### Which of the crystals of space group P4/mmm has the mean nearest-neighbour distance we want

Which of these 11 crystals of space group P4/mmm has a mean nearest-neighbour distance of 2.750 Å, give or take 0.010 Å? We go through them one by one, computing the mean nearest-neighbour distance with EAM in LAMMPS.

We already know the mean atomic mass of all the candidates:

| candidate | mean atomic mass (u) |
|---|---|
| AlNi6Pt | 71.8 |
| CoNi6Pt | 75.8 |
| FeNiPd2 | 81.8 |
| NiPt | 126.9 |
| TiFe2Mo | 63.9 |
| TaCo6W | 89.8 |
| FeCo2Cu | 59.3 |
| CoAu | 128.0 |
| Fe2NiPt | 91.4 |
| Ag3Au | 130.1 |
| FeNi6Pd | 64.3 |

Earlier results for crystals of space group P4/mmm show that a higher mean atomic mass mostly goes with a larger mean nearest-neighbour distance, and we use that to pick the next candidate.

We start with NiPt, and its mean nearest-neighbour distance comes out as 2.591 Å. Since that is too low, Ag3Au, with a higher mean atomic mass of 130.1 u, is next. Result: 2.865 Å. The result is too high, so a crystal with a lower mean atomic mass comes next: CoAu, with a mean atomic mass of 128.0 u. It gives 2.681 Å. Let me sum up where we are. The rule behind the search, together with the results in hand, narrows the mean atomic mass of the crystal we need to the range from 128.0 u to 130.1 u. None of the remaining untried candidates sits inside it, so the search stops here. The closest value we saw was 2.681 Å, and it belongs to CoAu.